## Selecting from crystals of space group Pmm2 that contain tin by lattice parameter a

The search covers 8 crystals of space group Pmm2 that contain tin and looks for a lattice parameter a of 4.172 Å, allowing 0.010 Å. Candidates are calculated singly with GFN1-xTB, using tblite 0.8.0.

For all candidates the mean atomic mass is known in advance, as the following table shows.

```
candidate  mean atomic mass (u)
Si3GeSnC3                    39
Si2GeSn                      62
GeSn                         96
Si7Sn                        39
Si11Sn                       36
SiGe2Sn                      73
Si3Sn4Pb                     96
Si5Sn3                       62
```

For crystals of space group Pmm2 that contain tin, a higher mean atomic mass has mostly been found together with a larger lattice parameter a in earlier results. The search uses this to decide which candidate to calculate next. For Si7Sn, the first crystal calculated, the lattice parameter a is 4.009 Å. Since the result lies below the target, a crystal with a higher mean atomic mass is taken next: Si5Sn3, at 62 u, which gives 4.113 Å. A linear estimate based on the last two results points to a mean atomic mass of about 75 u, so SiGe2Sn, whose mean atomic mass of 73 u is nearest among those left, is calculated next. It gives 4.168 Å. This crystal satisfies the target within the tolerance, which ends the search after three runs.